How the strain along [0001] under uniaxial stress sets the transverse strain of Ag (hcp)

We want to find the strain along [0001] under uniaxial stress at which the transverse strain of Ag (hcp) reaches -0.147 %, within 0.030 %. To answer this, we run PBE calculations in GPAW 26.7.0. For this question, results are available only for -1, -0.5, +0.5 and +1 %.

The first run, at +1 %, gives -0.298 %. The result is too low. Physics helps with the next choice here: a crystal that is stretched in one direction usually shrinks across it. Following this, we move to +0.5 %, which gives -0.150 %. With this, the target of -0.147 % is met within the tolerance, and we stop.